## Search over share of Zr replaced by Hf for the target lattice parameter a of Zr6CuBi2 (P-62m)

This search looks for the share of Zr replaced by Hf at which the lattice parameter a of Zr6CuBi2 (P-62m) comes to 7.854 Å, within 0.001 Å, using PET-MAD-S 1.6 in UPET. The available runs cover 0, 5.56, 8.33 and 16.67 % and no other settings.

The first run, at 5.56 %, gives 7.850 Å. The value lies below the target. A single run gives no direction, so we try 16.67 % next and obtain 7.839 Å. From a linear estimate on the last two points, the target lies at about 1.5 %. The run at the nearest setting, 0 %, gives 7.854 Å. This lies within the tolerance of the target, so the search ends here.